The minimum direct gap of crystals of space group P-3m1: a screening

We search 11 crystals of space group P-3m1 for one whose minimum direct gap equals 1.759 eV within 0.080 eV. Each candidate in turn gets a calculation with r2SCAN in GPAW. Before these calculations, the crystal structures were relaxed with r2SCAN+D3(BJ). For every candidate, we already know the mean atomic mass, listed here:

```
candidate  mean atomic mass (u)
SiH                       14.55
ZrSn3Se8                  89.93
HfSnS4                    70.91
ZrPt3S8                   77.75
WMoSe2S2                  83.64
Al2TeSe                   65.13
In2TeSe                  109.05
CdH2O2                    29.28
HfSn3Se8                  97.20
GeSnSe4                   84.54
TiSnSe4                   80.41
```

Earlier results for crystals of space group P-3m1 show that those with a higher mean atomic mass mostly have a smaller minimum direct gap, and this guides the choice of the next candidate.

A first calculation for In2TeSe yields 0.623 eV. A lower mean atomic mass should raise the value, so we try HfSnS4 (70.91 u) and find 2.055 eV. A linear estimate from the last two results points to a mean atomic mass near 78.79 u. The closest remaining candidate is ZrPt3S8 (77.75 u), which yields 1.081 eV. The search ends here without a match. The results so far, together with the rule that guides the search, place the wanted crystal at a mean atomic mass between 70.91 u and 77.75 u, but none of the untried candidates falls in that range. The closest result is that of HfSnS4, at 2.055 eV.